## Finding the share of Si replaced by C that gives Si (diamond) a chosen lattice parameter a

For Si (diamond), the question is which share of Si replaced by C gives a lattice parameter a of 5.1361 Å within 0.0900 Å. It is answered with PBE calculations, run in VASP. The choice is limited to 0, 12.5, 62.5, 87.5 and 100 %, since these are the only settings at which runs can be made.

The first run, at 87.5 %, gives 3.8113 Å.

This lies below the target. To see which way the value moves, a second run is made at 62.5 %, which gives 4.2021 Å.

A linear estimate from the last two results places the target near 3 %, so the next run is at 0 %, the closest setting. It gives 5.4686 Å.

The last two results, joined by a straight line, reach the target at about 16 %. A run at 12.5 %, the nearest setting, gives 5.1942 Å.

Since this falls within the tolerance, the search is complete after four runs.